For WMo (Cmmm), we look for the biaxial strain in the (001) plane that brings the volume per atom to 15.253 Å³, within 0.040 Å³. Each run uses PBEsol in GPAW. The runs are limited to -4.5, -3, -1.5 and 0 %, and nothing in between.

Our first try is at 0 %, and it comes out at 15.513 Å³.

Right now we are too high. Here the physics helps: stretching a crystal usually gives it more volume. That points us to -3 %, which gives 14.970 Å³.

We take a linear estimate through the last two runs: about -1.4 %. The nearest available setting, -1.5 %, gives 15.252 Å³.

This one lands close enough to 15.253 Å³, inside the tolerance, and the search ends.